Finding a target band gap among crystals of space group Pna2_1

The question here is which of 11 crystals of space group Pna2_1 reaches a band gap of 8.41 eV, within 0.20 eV. Candidates are calculated one after the other with PBE0@PBE, using GPAW. The geometries were not relaxed with the method used for the values here, but with PBEsol. The table below lists the mean atomic mass of each candidate, which was known before the search began.

| candidate | mean atomic mass (u) |
|---|---|
| ZnCl2 | 45.4 |
| MgGeN2 | 31.2 |
| MgGeSb2 | 85.1 |
| LiGaS2 | 35.2 |
| GaAlN2 | 31.2 |
| ZnSiN2 | 30.4 |
| MgSiN2 | 20.1 |
| ZnSnN2 | 53.0 |
| MgGeP2 | 39.7 |
| SiO2 | 20.0 |
| MgGeAs2 | 61.7 |

Within crystals of space group Pna2_1, previous results show an opposite trend between the two properties: as the mean atomic mass increases, the band gap mostly decreases. The next candidate is chosen with this in mind.

For the first candidate, MgGeN2, the calculation gives 4.77 eV. The last result is too low, so a crystal with a lower mean atomic mass is next: SiO2, whose mean atomic mass is 20.0 u. It gives 8.28 eV. This crystal fits the search, and no further candidates are needed.